This section determines the biaxial strain in the (111) plane at which Li3ClO (Pm-3m) attains a band gap of 4.71 eV, with a tolerance of 0.01 eV. All runs use PBEsol in Quantum ESPRESSO. Only the settings 0, +0.75, +1.5 and +2.25 % can be computed.

A first calculation at 0 % gives 4.75 eV. The opening run sat at one end of the range of settings. Its value is too high. This leaves only the settings on one side. The search continues with +0.75 %, which yields 4.73 eV. The last two runs define a straight line. It meets the target at roughly +1.50 %, so the next run is at +1.5 %. The value is 4.70 eV. The target is reached at +1.5 %, where the value is 4.70 eV. This took three runs.

All of these runs are collected in the following table. They appear in the order in which they were carried out.

```
strain (%),band gap (eV)
0,4.75
0.75,4.73
1.5,4.70
```